This search goes through 8 crystals that contain germanium until one reaches a band gap of 0.302 eV within 0.070 eV. Calculations use WC in SIESTA, one candidate at a time. Structure relaxation was done earlier, with HSE06.

The mean atomic mass is available for each candidate beforehand:

| candidate | mean atomic mass (u) |
|---|---|
| CdCu2GeS4 (I-4) | 55.0 |
| CdCu2GeSe4 (I-4) | 78.5 |
| CdCu2GeS4 (Aem2) | 55.0 |
| MgCu2GeSe4 (I-4) | 67.5 |
| Zn2GeO4 (I-42d) | 38.2 |
| Zn4SiGeO8 (I-4) | 35.0 |
| CdCu2GeS4 (I-42m) | 55.0 |
| CdCu2GeS4 (P1) | 55.0 |

Among crystals that contain germanium, a higher mean atomic mass has mostly gone with a smaller band gap in earlier results. The search uses this to pick candidates. Starting with CdCu2GeS4 (P1), we obtain a band gap of 0.423 eV. Since the value is too high, we choose MgCu2GeSe4, whose mean atomic mass is higher at 67.5 u. The result is 0.330 eV. It is the crystal that was looked for, found after two runs.